Which of 10 crystals that contain titanium has a formation energy of -1.176 eV/atom, within 0.040 eV/atom? The formation energy is calculated with r2SCAN in the unnamed plane-wave code, one candidate at a time.

The mean nearest-neighbour distance of each candidate is known from earlier calculations and is listed below.

| candidate | mean nearest-neighbour distance (Å) |
|---|---|
| TiSiC2 (P3m1) | 1.9343 |
| TiW2CN2 (Amm2) | 2.1569 |
| TiAl5 (P-3m1) | 2.7999 |
| Ti5Se4 (I4/m) | 2.5995 |
| Ti3Ru (Cmcm) | 2.6423 |
| TiAlCuRh (F-43m) | 2.6182 |
| TiTaGe2 (Pmmm) | 2.7765 |
| TiGe2 (Cmcm) | 2.6020 |
| BaSrTi2O6 (I4mm) | 2.0770 |
| TiGe2 (Immm) | 2.7469 |

Earlier results for crystals that contain titanium show that those with a larger mean nearest-neighbour distance mostly have a higher formation energy. This guides the choice among the candidates.

First comes TiGe2 (Immm). Its formation energy is -0.228 eV/atom.

To lower the result, a crystal with a smaller mean nearest-neighbour distance is taken: Ti5Se4 (2.5995 Å). Its result is -1.186 eV/atom.

Its result meets the target of -1.176 eV/atom within the tolerance, and the search among the crystals ends.